Here's a search for the pressure at which Al3GaO6 (R3) has a static permittivity of 10.93 (tolerance 0.06). All runs are PBEsol, done in VASP. For reference, the setup only allows runs at 0, 4, 8 and 12 GPa.

At 0 GPa, the first calculation comes out at 11.34. Since the first run used an extreme setting and its value was too high, the search can only move one way from there. The next run, with 4 GPa, gave 10.91. This one is inside the tolerance, which ends the search. For exactly 10.93, interpolation between runs gives a setting of about 3.81 GPa.